Question: at which biaxial strain in the (001) plane does the volume per atom of AlGaIn2Sb4 (P-4m2) reach 32.0 Å³, within 0.1 Å³? Calculations with PBEsol in VASP answer it. Runs are possible only at -1.2, 0, +1.2 and +2.4 %.

The first run, at -1.2 %, gives 31.3 Å³. The current result is too low. It is known that stretching a crystal usually gives it more volume. This points to 0 %, which gives 31.7 Å³.

A linear estimate places the target at about +0.9 %. Since +1.2 % is the nearest available setting, the next run uses it and gives 32.0 Å³. This meets the target of 32.0 Å³ within the tolerance, and the search stops.